The transverse speed of sound of LiF (rock salt) depends on the pressure. Runs with PET-OMAD-S in UPET are used to find where it comes to 5.392 km/s, within 0.040 km/s. Runs can only be done at 0, 5, 10, 15 and 20 GPa. Nothing in between is available.

The search begins at 10 GPa, with a result of 5.002 km/s. The first value lies below the target. Which way to move is not yet known, so a second run follows at 15 GPa, with 5.061 km/s. The last step went the right way but not far enough, so the next run is at 20 GPa. It gives 5.379 km/s. That is close enough to the target of 5.392 km/s, so the search stops here after three runs.